### A target minimum optical phonon frequency among crystals of space group Imm2 that contain phosphorus

One at a time, 9 crystals of space group Imm2 that contain phosphorus are calculated with PET-OMat-S in UPET until one shows a minimum optical phonon frequency of 63.80 cm⁻¹, within 2.00 cm⁻¹.

Values of the mean nearest-neighbour distance for all candidates are available from earlier calculations and appear below.

```
candidate   mean nearest-neighbour distance (Å)
In7As2P3N2                               2.4527
In5AsP3N                                 2.4896
Al2GaP3                                  2.3835
Al3As2P                                  2.4185
AlIn2SbP2                                2.5556
In3As2P                                  2.6170
GaIn4Bi2P3                               2.6593
GaIn2Sb2P                                2.5998
TaNb2P3                                  2.5432
```

For crystals of space group Imm2 that contain phosphorus, earlier results indicate that the minimum optical phonon frequency is mostly lower where the mean nearest-neighbour distance is larger. The search uses this as a guide.

The first candidate is AlIn2SbP2, and its minimum optical phonon frequency comes out as 53.54 cm⁻¹. That is too low, so a crystal with a smaller mean nearest-neighbour distance comes next: TaNb2P3, whose mean nearest-neighbour distance is 2.5432 Å. It gives 64.33 cm⁻¹. Since this is within the tolerance of the target value, this crystal is the one that was looked for, found after two runs.